This memo describes a search among 14 crystals that contain ruthenium for a crystal whose net spin moment per atom is 0.19 μB, within 0.04 μB. Each candidate is calculated in turn with PBEsol in SIESTA.

For each candidate, the density of states near the Fermi level has been calculated before. These values are collected in the table below.

| candidate | structure | DOS within 0.2 eV of the Fermi level (states/eV per atom) |
|---|---|---|
| AlRuBi2O6 | C2/m | 0.3 |
| Co2CuRu | C2/m | 1.5 |
| Ba2NbRuO6 | P4/mmm | 0.3 |
| Ba2TaRuO6 | P4/mmm | 0.3 |
| TaCrRu2N4 | P3m1 | 0.7 |
| Co7Ru | Im-3m | 1.5 |
| CoPdPtRu | Pmmm | 1.5 |
| FeRuSb2O6 | C2/m | 0.7 |
| CoCu4Ru | R-3m | 1.3 |
| FeRu2Sn | Heusler | 0.6 |
| Sr2ZrRuO6 | P4/mmm | 0.4 |
| AlRuN2 | P-4m2 | 0.6 |
| CoNiPtRu | Pmmm | 1.6 |
| NiPt2Ru | Heusler | 1.3 |

For crystals that contain ruthenium, earlier results indicate that the net spin moment per atom is mostly larger where the density of states near the Fermi level is higher. The choice of candidates follows this trend.

1. A first calculation for CoNiPtRu gives a net spin moment per atom of 0.63 μB.
2. Since the value is too high, the next choice is CoCu4Ru, with a lower density of states near the Fermi level of 1.3 states/eV per atom. The result is 0.49 μB.
3. This is too high, so the next candidate has a lower density of states near the Fermi level: TaCrRu2N4, whose density of states near the Fermi level is 0.7 states/eV per atom. It gives 0.21 μB.

That value is close enough to 0.19 μB, so this crystal is the one sought, found after three runs.